Goal: find which of 8 crystals of space group P-4m2 that contain phosphorus comes to a band gap of 1.05 eV, within 0.04 eV. I ran WC in GPAW, one candidate after another. For each candidate, the volume per atom from earlier calculations is as follows.

```
candidate   volume per atom (Å³)
AlB3P4                    13.530
Al2AsP                    21.671
AlGa3P4                   20.574
Ga2AsP                    21.760
GaBP2                     15.735
Al3GaAs2P2                21.710
AlBP2                     15.728
AlIn3P4                   23.966
```

I chose the next candidate using a trend from earlier results for crystals of space group P-4m2 that contain phosphorus: where the volume per atom is larger, the band gap is mostly larger as well.

The search starts at Ga2AsP, whose band gap is 0.93 eV. Too low. I moved to AlIn3P4, whose volume per atom is larger at 23.966 Å³, and got 1.06 eV. That is close enough to 1.05 eV, so the search ends with this crystal.